Among 11 crystals of space group P-6m2, which one has an electronic permittivity of 4.026? The tolerance is 0.200. Candidates are calculated one after another with PBE in VASP.

The candidates and their band gaps, known from earlier calculations, are shown in the table below.

| candidate | band gap (eV) |
|---|---|
| Al2CuAgO4 | 1.030 |
| Tl3BrCl2 | 2.209 |
| LiScO2 | 2.996 |
| La2Se2S | 1.292 |
| Rb3BrCl2 | 4.226 |
| Cs6IClO2 | 1.627 |
| RbCa4AsO3 | 1.332 |
| La2ZnP2Te | 1.229 |
| LaBe2N2Cl | 1.483 |
| YHSe | 1.534 |
| La2BeP2Te | 1.372 |

Among crystals of space group P-6m2, a larger band gap mostly goes with a lower electronic permittivity. The search uses this rule to choose the next candidate.

The search begins with La2BeP2Te, which gives an electronic permittivity of 7.878. The result exceeds the target. So we choose Tl3BrCl2, whose band gap is larger at 2.209 eV. Its result is 4.255. This is too high. A crystal with a larger band gap is next: LiScO2, with 2.996 eV. It gives 3.941. This crystal fulfils the target of 4.026. The search is complete.